# Share of Sc replaced by Al as a means of setting the lattice parameter c of YSc5N6 (P2/m)

This study seeks the share of Sc replaced by Al that brings the lattice parameter c of YSc5N6 (P2/m) to 7.85 Å, within 0.03 Å, by means of PBE calculations with VASP. The available runs are restricted to settings of 0, 20, 60 and 100 %.

At 100 %, the first result is 7.35 Å. A result that is too low at the outermost setting leaves only one direction open. The subsequent run therefore used 60 %, for which the value was 7.75 Å.

The last step went in the right direction but not far enough, so the next run is made further on, at 20 %. It gives 7.84 Å. This value lies within the tolerance, and the search therefore ends after three runs.

For reference, the complete sequence of runs is given in the following table.

```json
[
  {"share replaced (%)": 100, "c (Å)": 7.35},
  {"share replaced (%)": 60, "c (Å)": 7.75},
  {"share replaced (%)": 20, "c (Å)": 7.84}
]
```